This memo describes a search for the biaxial strain in the (0001) plane at which Mg2AsI (R3m) has a volume per atom of 31.767 Å³, within 0.100 Å³. Each run is a calculation with PET-OMAD-S in UPET 0.3.1. Runs are possible at -3, -1.5, 0, +1.5 and +3 % and at no other setting.

The first run, at 0 %, gives 31.152 Å³. With the result too low, the choice of the next setting follows from the fact that stretching a crystal usually gives it more volume. Running +1.5 % gives 31.772 Å³. This is within the tolerance, so the search ends here after two runs.